To find a band gap of 1.533 eV within 0.090 eV among 9 crystals that contain indium, candidates are calculated one at a time with PBE in CP2K. All crystal structures were relaxed beforehand with r2SCAN.

The mean atomic mass of each candidate is already known:

| candidate | structure | mean atomic mass (u) |
|---|---|---|
| AlInO3 | R-3c | 37.96 |
| GaInO3 | P6_3/mmc | 46.51 |
| ZnAlInO4 | Imma | 38.74 |
| YSc2In3N6 | C2/m | 50.61 |
| In2Ag3 | R-3m | 110.65 |
| ScZrInC | P-6m2 | 65.75 |
| Mg3Zn3In4N8 | C2 | 46.69 |
| In7As2P5 | C2 | 79.18 |
| InCuSn2 | P-6m2 | 103.95 |

The choice uses the trend found earlier for crystals that contain indium: a higher mean atomic mass mostly comes with a smaller band gap.

First, ScZrInC is calculated, giving 0.000 eV.

Since the result is too low, we turn to a lower mean atomic mass and take AlInO3 (37.96 u). It gives 2.200 eV.

A linear estimate from the last two results places the target at a mean atomic mass of about 46.39 u. The closest remaining candidate is GaInO3, at 46.51 u, which gives 1.544 eV.

This is the crystal sought, and the search ends.